Goal: find the biaxial strain in the (0001) plane at which the band gap of Mo2SeS3 (P3m1) equals 0.299 eV to within 0.030 eV. Method: LAK calculations in VASP. The structures used here are not relaxed with the same method. They were relaxed earlier with PBE+D3(BJ). For this question, the set of allowed settings is fixed: -3, -1.5, 0, +1.5 and +3 %.

The first run, at +1.5 %, gives 0.588 eV.

Too high. A single run does not say which way to change the setting, so the next run is at +3 %. It gives 0.318 eV.

This is within the tolerance, so the search ends.